## Which of the crystals that contain tin comes closest to the wanted bulk modulus

This search runs through 11 crystals that contain tin to find a bulk modulus of 61.7 GPa, allowing 5.0 GPa. Calculations with LDA in the unnamed code are done for one crystal at a time. The table lists the mean nearest-neighbour distance of each candidate, taken from earlier calculations.

```
candidate           mean nearest-neighbour distance (Å)
SiGeSn2 (Pmm2)                                    2.528
Ge3SnSe2S6 (R-3m)                                 2.438
HfSnPb2O6 (C2/m)                                  2.152
Si2Sn3C (I-4m2)                                   2.407
Mn3Ge2Sn (P6/mmm)                                 2.462
Sn2SeS3 (R-3m)                                    2.580
NiAuSn8 (C222)                                    2.687
CaSn2PbO6 (P4/mmm)                                2.161
SiGeSn2O8 (Immm)                                  1.846
Ca2HfSnO6 (C2/m)                                  2.090
MgSnO3 (R-3)                                      2.024
```

For crystals that contain tin, earlier results indicate that the bulk modulus is mostly lower where the mean nearest-neighbour distance is larger. This serves as a guide.

The calculation for CaSn2PbO6, the first candidate, yields 176.8 GPa. A value above the target calls for a larger mean nearest-neighbour distance. The choice is Sn2SeS3, whose mean nearest-neighbour distance is 2.580 Å, and its result is 43.0 GPa. A straight line through the two most recent points reaches the target at a mean nearest-neighbour distance of roughly 2.521 Å. The nearest candidate left is SiGeSn2, at 2.528 Å, and its result is 59.1 GPa. This crystal is the one sought, and the search ends.